### Determination of the thickness of a film with (110) faces at which CdGeAs2 (I-42d) attains a prescribed minimum direct gap

The aim is to find the thickness of a film with (110) faces that brings the minimum direct gap of CdGeAs2 (I-42d) to 0.68 eV, within 0.02 eV. This is done by a sequence of calculations with PBEsol in the unnamed code. The settings open to calculation are restricted to 4.2, 8.4, 12.6 and 16.8 Å.

At 16.8 Å, the first run yields 0.52 eV. A value that is too low was obtained in the first run, which used the end point of the range of settings. The remaining settings all lie on one side of it, and 8.4 Å is taken next. It gives 0.81 eV.

As the target lies between the results for 8.4 Å and 16.8 Å, the setting 12.6 Å is taken in between, where 0.69 eV is obtained. The deviation from the target of 0.68 eV is within the tolerance, so the search stops here, after three runs in all.